At which pressure does TiMo4 (R-3m) reach a density of 9.10 g/cm³, within 0.01 g/cm³? We answer this with r2SCAN calculations in VASP. Runs can only be done at 0, 2, 4 and 6 GPa.

We start at 2 GPa and obtain 8.94 g/cm³.

Next comes 6 GPa, chosen because pressure raises the density and the value so far is too low. This run gives 9.10 g/cm³.

That is close enough to the target of 9.10 g/cm³, and the search stops here.